Target: a mean nearest-neighbour distance of 2.9966 Å for CaBr2 (Pnnm), within 0.0040 Å. I vary the share of Br replaced by I and calculate with PBEsol, using CP2K. Runs are possible at 0, 12.5, 62.5, 75 and 100 % only.

I start at 62.5 %. It gives 2.9850 Å.

The result is too low. With only one point I do not know which way to move, so I run 100 %: 3.1050 Å.

Bracketed by 62.5 % and 100 %. I try 75 %, which lies between, and get 3.0072 Å.

There is no setting to report. The target sits between the results for the adjacent settings 62.5 % and 75 %, and neither is close enough. Of the two, 75 % is closer (3.0072 Å). On a straight line between them, 2.9966 Å corresponds to about 69 %.